**Tuning the mean nearest-neighbour distance of AcN (wurtzite) by biaxial strain in the (0001) plane**

I now ask what biaxial strain in the (0001) plane brings the mean nearest-neighbour distance of AcN (wurtzite) to 2.538 Å, allowing a tolerance of 0.002 Å. To find out, I carried out a series of r2SCAN calculations in VASP 6.6.1. The available data are limited to the settings -0.75, 0, +0.75 and +1.5 %.

At 0 %, the starting point, the result is 2.543 Å.

The search has so far produced a value that is too high. As stretching a crystal usually moves its atoms apart, the setting to try next is −0.75 %. Its result is 2.535 Å. The search ends without a setting that satisfies the tolerance. I find the target of 2.538 Å enclosed by the results of the neighbouring settings −0.75 % and 0 %, yet both miss it by too much. The closest result is 2.535 Å, for −0.75 %. Interpolating linearly between the two, I estimate that the target would be reached at about −0.47 %.